Which of the 11 crystals of four elements has a maximum zone-centre phonon frequency without LO shift of 308 cm⁻¹, to within 20 cm⁻¹? The maximum zone-centre phonon frequency without LO shift is calculated for one candidate at a time with SevenNet-l3i5 in SevenNet 0.13.0.

The volume per atom of each candidate is known from earlier calculations and is listed below.

```
candidate           volume per atom (Å³)
MoSiH2O6 (R-3)                      7.89
BaZrAl2O6 (I-42m)                  11.04
Ti3Co3SiGe2 (P-6)                  13.49
ZnCuSn2O6 (R3)                     11.82
ZnCdCu2O4 (P4/mmm)                 10.83
In3AuAs3P (Amm2)                   27.63
LuGaIn2O6 (R3)                     12.51
Mn3GaCo3Pb (P4mm)                  13.26
NaNbBi2O6 (P4mm)                   15.24
Zn5Pb2SeS6 (R3m)                   24.06
SrZnTeO (Cmcm)                     22.46
```

For crystals of four elements, earlier calculations indicate that a lower maximum zone-centre phonon frequency without LO shift mostly accompanies a larger volume per atom. The candidates are ranked accordingly.

For the first candidate, MoSiH2O6, the result is 1358 cm⁻¹. Too high. The next choice is In3AuAs3P, whose volume per atom of 27.63 Å³ is larger, and it yields 286 cm⁻¹. The result lies below the target. We therefore move to a smaller volume per atom and try Zn5Pb2SeS6 (24.06 Å³), which gives 303 cm⁻¹. With this result inside the tolerance, the crystal sought has been found.